### Crystals that contain rhodium with a specified maximum instantaneous d-shell moment

This section searches 12 crystals that contain rhodium for a maximum instantaneous d-shell moment of 3.940 μB within 0.040 μB, calculating one candidate after another with PBEsol+DMFT in w2dynamics. Crystal structures were relaxed beforehand with r2SCAN. The DMFT results are for the paramagnetic state at 600 K. Known maximum lasting d-shell moment of the candidates (earlier calculations):

| candidate | structure | max. lasting moment of a d shell (μB) |
|---|---|---|
| Pt2Rh | I4/mmm | 0.259 |
| Pt3Rh | Cmmm | 0.256 |
| Rh3Sb | Cu3Au type | 0.033 |
| TaRh3 | Cu3Au type | 0.047 |
| MnRhSb | half-Heusler | 3.800 |
| AlGaRh2 | P-3m1 | 0.050 |
| Li2GaRh | F-43m | 0.010 |
| RhIr | R-3m | 0.106 |
| V3Rh5 | Amm2 | 0.530 |
| Rh2Ir | Immm | 0.093 |
| AuRh3 | Cu3Au type | 0.273 |
| Rh2WO6 | P4_2/mnm | 0.000 |

Earlier results for crystals that contain rhodium show that those with a larger maximum lasting d-shell moment mostly have a larger maximum instantaneous d-shell moment. This guides the choice of the next candidate. Run 1: V3Rh5, 1.968 μB. Too low. Next: MnRhSb, with a larger maximum lasting d-shell moment (3.800 μB). Result: 3.923 μB. With this result the crystal matches the target of 3.940 μB within the tolerance, and the search stops.